The question is at which shear strain between [110] and [001] the minimum direct gap of Sr2TiO4 (I4/mmm) reaches 2.595 eV, to within 0.004 eV. Calculations with VASP at the r2SCAN level are used to answer it. Calculations are, however, available only at 0, +1.5, +3 and +4.5 %, so the answer must be drawn from these settings alone.

The first run, at +4.5 %, gives 2.526 eV. At the extreme setting tried first, the value came out too low. This leaves only the settings on one side of it, and of these +1.5 % is the next to be tried, yielding 2.593 eV. With 2.593 eV at +1.5 %, the target of 2.595 eV is met, after two runs.